The following question is considered: which of 12 crystals of space group R-3m has a minimum direct gap of 1.10 eV, within 0.07 eV? The minimum direct gap is obtained with revPBE in SIESTA, one candidate after another. Values of the volume per atom are available from earlier calculations for all candidates and are summarised in the following table.

<table>
<tr><th>candidate</th><th>volume per atom (Å³)</th></tr>
<tr><td>ZrGeN2</td><td>13.41</td></tr>
<tr><td>CdPbSe2</td><td>27.71</td></tr>
<tr><td>K4HgAs2</td><td>39.34</td></tr>
<tr><td>AgBiS2</td><td>23.51</td></tr>
<tr><td>KLaTe2</td><td>41.13</td></tr>
<tr><td>NaBiS2</td><td>25.55</td></tr>
<tr><td>K4ZnP2</td><td>35.55</td></tr>
<tr><td>ScAlN2</td><td>10.13</td></tr>
<tr><td>Zr3HfO8</td><td>11.34</td></tr>
<tr><td>ScGaN2</td><td>10.88</td></tr>
<tr><td>Zr3SiO8</td><td>10.67</td></tr>
<tr><td>GaAlN2</td><td>9.30</td></tr>
</table>

The choice is guided by a trend seen in earlier results for crystals of space group R-3m: among them, a larger volume per atom mostly goes with a smaller minimum direct gap.

1. The calculation is first performed for K4HgAs2, yielding a minimum direct gap of 0.89 eV.
2. The value is too low. The next candidate is therefore K4ZnP2, whose volume per atom is smaller, at 35.55 Å³, and for which 1.14 eV is obtained.

With this, the crystal that was sought has been found.